For C (diamond), we seek the thickness of a hydrogen-capped film with (110) faces that brings the band gap to 2.35 eV, allowing a deviation of 0.01 eV. The values come from GPAW calculations with r2SCAN. Calculations are available at 3.8, 8.8, 13.8 and 18.9 Å and at no other settings.

We begin at 3.8 Å, where the calculation yields 3.18 eV. Too high a value from the first run, made at the end of the available range, leaves only one direction open. The next run therefore uses 8.8 Å and gives 2.49 eV. That step was in the right direction, though too short. Going on to 13.8 Å gives 2.38 eV. Moving the same way as before, but further, the next run at 18.9 Å gives 2.35 eV. Since this falls within the tolerance, the search is complete.

All runs described above are collected in the following table, in the order in which they were carried out.

| thickness (Å) | band gap (eV) |
|---|---|
| 3.8 | 3.18 |
| 8.8 | 2.49 |
| 13.8 | 2.38 |
| 18.9 | 2.35 |